At which strain along [010] under uniaxial stress does the transverse strain of ZnSnAsP (Pmm2) reach -0.292 %, within 0.030 %? Runs with revPBE+D3(BJ) in GPAW 26.7.0 answer this. Only the settings -1, -0.5, +0.5 and +1 % are available for calculation, and no values in between can be run.

The search begins at -1 %, with a result of 0.270 %. It is known that a crystal that is stretched in one direction usually shrinks across it. Because the current value is too high, the next run used -0.5 % and obtained 0.135 %. Drawing a straight line through the last two results puts the target near +1.08 %. The run at +1 %, the nearest setting, gives -0.273 %. This is within the tolerance. The search is complete after three runs.